The question is at which pressure the volume per atom of ZnPbS2 (R-3m) reaches 20.21 Å³, within 0.08 Å³. I approached it with PW91 calculations in GPAW. Runs are possible at 0, 2, 4 and 6 GPa and at no other settings.

At 0 GPa, the calculation gives 21.33 Å³. At this point the result is too high. It is known that pressure lowers the volume per atom, so the search moves to 2 GPa. This gives 20.74 Å³.

A straight line through the last two runs reaches the target at about 3.8 GPa. The nearest available setting is 4 GPa, which gave 20.24 Å³. This lies within the tolerance, so the search ends here.